For GaGeSbSe4 (I-4m2), the pressure is varied until the mean nearest-neighbour distance reaches 2.646 Å within 0.003 Å. All runs use LDA in VASP. The workflow accepts 0, 1.5, 3 and 6 GPa as settings and no others.

At 3 GPa, the first run yields 2.632 Å.

The result is too low, and because pressure usually brings the atoms closer together, the search moves to 1.5 GPa. This run gives 2.648 Å.

This is within the tolerance of the target, and the search ends after two runs.